The task is to find the share of Al replaced by In at which the band gap of ScAl3O6 (Cm) reaches 1.795 eV, within 0.100 eV. We answer this with PBEsol calculations in VASP. The settings we are able to run are 0, 33.3, 66.7 and 100 %, and no others.

At 66.7 %, our first calculation gives 2.198 eV.

We are above the target and do not yet know which way to go, so we also run at 33.3 %. That gives 2.406 eV.

The last step went the wrong way, so we try 100 %, on the other side. That gives 1.785 eV.

This value is close enough to the target, and we stop after three runs.

For the record, interpolation between runs gives about 99.2 % for exactly 1.795 eV.